# Screening of crystals of space group P4/mmm for longitudinal speed of sound

The aim is to find, among 9 crystals of space group P4/mmm, one with a longitudinal speed of sound of 4.8 km/s to within 0.1 km/s. Candidates are calculated one after another using PET-OMAD-S in UPET.

For each candidate, the mean nearest-neighbour distance is known from earlier calculations and is given here.

| candidate | mean nearest-neighbour distance (Å) |
|---|---|
| ZrHf3N4 | 2.2336 |
| ZrAlC2 | 2.2223 |
| LaScAs2 | 2.9130 |
| TiAl2Ru3 | 2.5907 |
| TaW2Mo | 2.7505 |
| TaPt | 2.7913 |
| Ca2TeSe | 3.0483 |
| Nb2SiN | 2.3800 |
| SrAg | 3.3271 |

Earlier results for crystals of space group P4/mmm show that those with a larger mean nearest-neighbour distance mostly have a lower longitudinal speed of sound, and this guides the choice.

The first candidate is LaScAs2, with a calculated longitudinal speed of sound of 4.3 km/s.

Too low a result leads to TaPt, a candidate with a smaller mean nearest-neighbour distance (2.7913 Å). The calculation gives 4.5 km/s.

The last two results, on a straight line, point to a mean nearest-neighbour distance near 2.6088 Å. Among the candidates not yet calculated, TiAl2Ru3 (2.5907 Å) lies nearest and gives 6.4 km/s.

Joining the last two results by a straight line gives a mean nearest-neighbour distance of roughly 2.7596 Å for the target. With a mean nearest-neighbour distance of 2.7505 Å, TaW2Mo is the closest of those left, and its result is 4.8 km/s.

That crystal meets the target of 4.8 km/s, and the search stops here.